Calculations with PET-OMat-S+D3(BJ) in UPET 0.3.1 determine the biaxial strain in the (110) plane at which NaLaTi2O6 (P4/mmm) has a density of 5.01 g/cm³, to within 0.01 g/cm³. Runs are available only at -1, 0, +1 and +2 %.

First run, at +2 %: 4.89 g/cm³. The last result was too low. Given that stretching a crystal usually lowers its density, +1 % is chosen next. It yields 4.95 g/cm³. A straight line through the last two runs reaches the target at about 0.0 %. The nearest available setting, 0 %, gives 5.01 g/cm³. The result lies within tolerance. Total: three runs.